This memo covers a search through 15 films with (11-20) faces for an ionisation energy of 4.90 eV, with a tolerance of 0.09 eV. I run PBE+D3 calculations in GPAW 26.7.0 on one candidate at a time. All structures used here had already been relaxed with PBEsol. Earlier calculations give the band gap for each candidate, as follows.

| candidate | crystal structure | film | band gap (eV) |
|---|---|---|---|
| Cd2AsCl(11-20) | P3m1 | 6.6 Å | 1.014 |
| AlGa2SbP2(11-20) | P3m1 | 8.0 Å | 0.933 |
| AlGaInP3(11-20) | P3m1 | 7.9 Å | 1.358 |
| Ca2SbCl(11-20) | P3m1 | 9.2 Å | 1.310 |
| Zn2TeSe(11-20) | P3m1 | 6.2 Å | 2.180 |
| ZnSiN2(11-20) | P3m1 | 9.1 Å | 1.118 |
| GaInP2(11-20) | P3m1 | 4.0 Å | 1.908 |
| Zn2TeS(11-20) | P3m1 | 8.1 Å | 2.021 |
| ZnS(11-20) | wurtzite | 7.6 Å | 2.822 |
| SrAl2Si2(11-20) | P-3m1 | 8.4 Å | 0.441 |
| AlP(11-20) | wurtzite | 5.8 Å | 1.304 |
| HgZnTe2(11-20) | P3m1 | 6.7 Å | 1.613 |
| GaInSbAs(11-20) | P3m1 | 4.3 Å | 1.424 |
| SiC(11-20) | wurtzite | 6.2 Å, H-capped | 3.397 |
| Cd2H2BrClO2(11-20) | P3m1 | 9.2 Å | 2.698 |

My choice follows a trend from earlier results for films with (11-20) faces: a larger band gap mostly means a higher ionisation energy. First run: AlP(11-20), giving 5.67 eV. Above the target, so next comes SrAl2Si2(11-20), whose band gap is smaller at 0.441 eV. It gives 3.65 eV. A straight line through the last two points gives a target band gap of roughly 0.975 eV. Among those left, Cd2AsCl(11-20) is closest at 1.014 eV, and its result is 5.23 eV. From the last two runs, a straight line reaches the target at a band gap of about 0.894 eV. I took AlGa2SbP2(11-20) (0.933 eV), the nearest one left, and got 4.90 eV. This crystal meets the criterion, so I stopped after four runs.